A formation energy of -1.37 eV/atom, within 0.10 eV/atom, is the target of this search among 9 crystals of four elements. For each candidate, the formation energy is obtained from a separate PBE calculation in CP2K. The following table lists the mean nearest-neighbour distance of every candidate, as known from earlier calculations.

| candidate | structure | mean nearest-neighbour distance (Å) |
|---|---|---|
| Sr2TiSnO6 | I4/m | 2.12 |
| Sr2ZrTiO6 | Amm2 | 2.09 |
| Ti2Mo2Si3Ge | Pm | 2.58 |
| NbWSiGe | Pmm2 | 2.57 |
| GePbBiP | R3m | 2.74 |
| Ba2SrHf3O9 | Cmmm | 2.25 |
| Y2ScInN4 | Pmmm | 2.36 |
| HfTi2NbSi8 | Amm2 | 2.53 |
| Hf2SiSnO8 | I-4m2 | 1.85 |

In earlier results for crystals of four elements, the formation energy is mostly higher when the mean nearest-neighbour distance is larger. The selection of candidates is based on this. For Ti2Mo2Si3Ge, the first candidate, the calculated formation energy is -0.29 eV/atom. This result is above the target, so a crystal with a smaller mean nearest-neighbour distance is taken next: Y2ScInN4, whose mean nearest-neighbour distance is 2.36 Å. It gives -1.26 eV/atom. A linear estimate from the last two results places the target near a mean nearest-neighbour distance of 2.34 Å. The closest remaining candidate is Ba2SrHf3O9, at 2.25 Å, which yields -3.43 eV/atom. The search was ended at this stage. According to the guiding rule and the values computed so far, a mean nearest-neighbour distance between 2.25 Å and 2.36 Å would be required. None of the untried candidates has a mean nearest-neighbour distance in that range. The closest value, -1.26 eV/atom, was obtained for Y2ScInN4.